Among 9 crystals of three elements, we seek one whose band gap equals 2.72 eV within 0.10 eV, evaluating the candidates one after another with rev-vdW-DF2 in CP2K. The crystal structures used here had been relaxed beforehand with a different method, r2SCAN.

For each candidate, the mean atomic mass is already available, as shown in the following table.

| candidate | structure | mean atomic mass (u) |
|---|---|---|
| Si2GeC | I-42d | 35.2 |
| W2Mo5N7 | P-6m2 | 67.5 |
| HfTiO4 | Pmmm | 48.4 |
| Nb4WSi5 | R-3m | 69.6 |
| LiScF4 | R-3m | 21.3 |
| MgAuPd2 | P4_2/mmc | 108.5 |
| In5As4P | R3m | 90.5 |
| ScAgF4 | R-3m | 38.1 |
| InAg6Sn | Fm-3m | 110.1 |

Earlier results for crystals of three elements show that those with a higher mean atomic mass mostly have a smaller band gap, and this guided the choice of candidates.

The search starts with MgAuPd2, for which the band gap is 0.00 eV. Since the result lies below the target, we turn to a crystal with a lower mean atomic mass, namely Nb4WSi5 (69.6 u), which yields 0.00 eV. With the result too low, the search moves to Si2GeC, whose mean atomic mass of 35.2 u is lower, and obtains 0.64 eV. The result is below the target, so LiScF4, with a lower mean atomic mass of 21.3 u, is calculated next and gives 5.93 eV. The guiding rule, applied to the results gathered so far, narrows the mean atomic mass of the wanted crystal to the range from 21.3 u to 35.2 u. None of the candidates left to try falls within it, so the screening stops short of its aim, the nearest value being the 0.64 eV found for Si2GeC.